We look for a crystal among 11 crystals that contain arsenic whose band gap is 0.9 eV, to within 0.1 eV. Each candidate is calculated in turn with HSE03, using the unnamed code. The geometries were taken from an earlier relaxation with PBE. To guide the choice, the table below gives the known mean atomic mass of every candidate.

| candidate | structure | mean atomic mass (u) |
|---|---|---|
| ScAsO4 | I-4 | 30.65 |
| Ge3As4 | P6_3/m | 73.94 |
| Ga2SbAs | R3m | 84.03 |
| ZrCoAs | half-Heusler | 75.03 |
| Ga2In3As3N2 | Cm | 73.67 |
| ScGaInAs3 | I4mm | 75.71 |
| Ga2SbAs | P-4m2 | 84.03 |
| AlGa2AsP2 | P3m1 | 50.55 |
| Ga3As2P | Imm2 | 65.00 |
| Al3In3SbAs2P3 | P31m | 65.83 |
| SrCd2As2 | P-3m1 | 92.46 |

Since earlier results for crystals that contain arsenic show that a higher mean atomic mass mostly goes with a smaller band gap, the mean atomic mass serves as a guide in this search.

The first candidate is AlGa2AsP2, and its band gap comes out as 1.8 eV.

The result lies above the target. We therefore move to a higher mean atomic mass and calculate Ga3As2P (65.00 u), which yields 1.3 eV.

Following a straight line through the last two results, the target should lie near a mean atomic mass of 76.56 u. The closest remaining candidate, ScGaInAs3 at 75.71 u, gives 0.0 eV.

From a linear estimate through the last two results, the target lies near a mean atomic mass of 68.30 u. The closest remaining candidate is Al3In3SbAs2P3, at 65.83 u, which gives 0.8 eV.

This is the crystal that was looked for, so the search ends here.